# Finding a crystal with a given elastic constant C11 among crystals that contain cadmium

SevenNet-0+D3(BJ) calculations in SevenNet 0.13.0, done one candidate at a time, are used to find which of 10 crystals that contain cadmium has an elastic constant C11 within 7.00 GPa of 87.33 GPa. For each candidate, the formation energy is available from earlier calculations:

```
candidate       structure  formation energy (eV/atom)
CdAl2O4            spinel                      -2.528
ZnCdSiGeO6             R3                      -1.867
CaZnCdTe3            P3m1                      -0.657
CdHg4S5             I-4m2                      -0.296
MgZnCd2O4            P3m1                      -1.531
Mg2Zn3Cd2Te7          R3m                      -0.497
InCdBiTe              R3m                      -0.131
AlInCdO4              R3m                      -1.965
CdO           zinc blende                      -1.038
MgZnCd2Se4           P3m1                      -0.747
```

The choice is guided by earlier results for crystals that contain cadmium, in which a higher formation energy mostly goes with a lower elastic constant C11. CaZnCdTe3 is the first candidate. Its result is 46.29 GPa. Because the last result is too low, the next choice is CdO, a crystal with a lower formation energy (-1.038 eV/atom). It gives 105.04 GPa. From a straight line through the two most recent results, the target corresponds to a formation energy of about -0.923 eV/atom. The closest remaining crystal is MgZnCd2Se4 (-0.747 eV/atom), with a result of 65.81 GPa. After three runs, we stop the search without having found the crystal we were looking for. The rule we followed, together with the values obtained so far, places the wanted formation energy between -1.038 eV/atom and -0.747 eV/atom. No candidate left on the list lies in that interval. The nearest value we obtained was 105.04 GPa, for CdO.